We want the density of NaBr (rock salt) to come to 3.654 g/cm³, within 0.030 g/cm³, by changing the pressure. Calculations with CHGNet 0.3.0+D3(BJ) in the chgnet package show when it does. Only the settings 0, 1.5, 3 and 6 GPa are available for runs.

Start with 6 GPa: the result is 3.865 g/cm³. Because pressure raises the density, a value that is too high points to 3 GPa. That run gives 3.668 g/cm³. This meets the target within the tolerance, and the search ends.